**Finding the biaxial strain in the (001) plane that gives TiO2 (I4_1/amd) the wanted strain normal to the plane**

Goal: find the biaxial strain in the (001) plane at which TiO2 (I4_1/amd) has a strain normal to the plane of -3.92 %, give or take 0.50 %. Method: PBEsol in VASP 6.6.1. The runs are limited to the following settings: -3, -1.5, +1.5 and +3 %.

The first calculation, at -3 %, gives 5.10 %. A crystal that is stretched in a plane usually gets thinner across it. Given that the value is too high, -1.5 % is the sensible next setting, and it gives 2.46 %.

The last two runs, joined by a straight line, hit the target at roughly +2.1 %. +1.5 % is the nearest setting I can use, and it gives -2.13 %. A linear estimate gives about +2.7 %. The closest available setting is +3 %, with -3.92 %. That meets the target of -3.92 % within the tolerance. The search is finished.